## Search among crystals of space group Cm that contain oxygen for a specified effective hole mass

The aim is to identify, among 12 crystals of space group Cm that contain oxygen, one whose effective hole mass equals 0.78 mₑ within 0.10 mₑ. Each candidate is calculated separately in CP2K 2026.2 using PBE. The calculations start from structures that had already been relaxed at the r2SCAN level. The band gap of each candidate is known from earlier calculations and is listed below.

| candidate | band gap (eV) |
|---|---|
| Mg2ZnCd3O6 | 0.609 |
| NaLaZrHfO6 | 3.835 |
| ZrSi2Ge4SnO16 | 2.011 |
| Mg2SiGeSn2O10 | 2.195 |
| Sc2HfGeO7 | 4.365 |
| LaSc5Al2O12 | 3.871 |
| NbVO5 | 1.744 |
| LaAl2Bi5O12 | 2.484 |
| Mg2Zn3CdO6 | 1.037 |
| MgZnCdO3 | 0.818 |
| ZrHf2TiO8 | 2.905 |
| Ti2SnPb3O9 | 2.228 |

The search is guided by earlier results for crystals of space group Cm that contain oxygen: in these, a larger band gap is mostly accompanied by a larger effective hole mass.

The search begins with MgZnCdO3, for which the calculated effective hole mass is 0.56 mₑ.

This lies below the target. With its larger band gap of 1.037 eV, Mg2Zn3CdO6 is calculated next and gives 0.64 mₑ.

Too low. The search turns to NbVO5, whose band gap of 1.744 eV is larger, and finds 2.19 mₑ.

After three runs, the search is closed without a result. The rule used to select candidates, taken together with the values already computed, places the required band gap between 1.037 eV and 1.744 eV. No untried candidate lies in this range. Of the crystals examined, Mg2Zn3CdO6 came nearest, with 0.64 mₑ.